Selecting from crystals of two elements by longitudinal speed of sound

The task is to find, among 14 crystals of two elements, the one with a longitudinal speed of sound of 6.663 km/s within 0.200 km/s. Calculations with r2SCAN+SOC in the unnamed code treat the candidates one by one. Below, the table shows the mean atomic mass of each candidate, available beforehand.

```
candidate           mean atomic mass (u)
ReO3 (ReO3 type)                      59
SnS (rock salt)                       75
ZrIr3 (Cu3Au type)                   167
Si4Sn (C2/m)                          46
TiRu (CsCl type)                      74
TaIr3 (Cu3Au type)                   189
TiPd3 (Cu3Au type)                    92
LaPd3 (Cu3Au type)                   115
LaIn3 (Cu3Au type)                   121
MoO3 (ReO3 type)                      36
RuSi (CsCl type)                      65
SnSe (rock salt)                      99
SnTe (rock salt)                     123
CdSe (wurtzite)                       96
```

Earlier results for crystals of two elements show that those with a higher mean atomic mass mostly have a lower longitudinal speed of sound. This guides the choice of candidates.

Starting with SnS, the search obtains 4.497 km/s.

Too low. A candidate with a lower mean atomic mass follows, namely MoO3 at 36 u, and yields 9.487 km/s.

A straight line through the last two results puts the target at a mean atomic mass of about 58 u. Among the remaining candidates, ReO3 comes nearest (59 u) and gives 7.788 km/s.

By a linear estimate, the target corresponds to a mean atomic mass of about 74 u. Of the candidates left, TiRu with 74 u comes closest and returns 6.693 km/s.

The crystal therefore fits the target, which ends the search.